At what biaxial strain in the (001) plane does the in-plane stress of SiGeO4 (Cmmm) come to -8.20 GPa, to within 1.00 GPa? I looked for it with rigid-ion Morse, run in LAMMPS 22 Jul 2025. At the moment the only settings I can compute are -3, -1.5, +1.5 and +3 %.

At +3 %, the first result is 11.33 GPa.

Right now the value is too high. Since more stretching needs more tensile stress, I moved to -1.5 %. The value there is -7.81 GPa.

This is close enough to -8.20 GPa. The search ends after two runs.